## Which of the crystals that contain sulfur reaches a chosen effective electron mass

Using LDA in Quantum ESPRESSO, we calculate the effective electron mass of 13 crystals that contain sulfur one after the other until one reaches 0.146 mₑ within 0.020 mₑ. The crystal structures used here come from an earlier relaxation with PBEsol.

The following table gives, for every candidate, the minimum direct gap known from earlier calculations.

| candidate | minimum direct gap (eV) |
|---|---|
| Cd2SeS (P-4m2) | 0.509 |
| Zn6CdHgS8 (P3m1) | 0.683 |
| KPH2SO3 (Cm) | 4.478 |
| MgS (zinc blende) | 3.217 |
| BeSO4 (I-4) | 7.064 |
| Zn2BeCd3S6 (P3m1) | 1.254 |
| B2CS (R3m) | 2.789 |
| LiSiBS4 (I-4) | 2.848 |
| CdS (zinc blende) | 0.831 |
| Tl2Au2SnS4 (Ibam) | 1.063 |
| Au2GeS3 (Fdd2) | 0.711 |
| Zn2SeS (P-4m2) | 1.417 |
| CdS (P6_3mc) | 0.849 |

Among crystals that contain sulfur, a larger minimum direct gap mostly goes with a larger effective electron mass, as earlier results show. The search uses this relation to choose its candidates.

The first candidate is B2CS, and its effective electron mass comes out as 0.350 mₑ. This result is too high, so we turn to a crystal with a smaller minimum direct gap: Zn6CdHgS8, whose minimum direct gap is 0.683 eV. It gives 0.138 mₑ. The result meets the target of 0.146 mₑ, so this crystal is the one sought.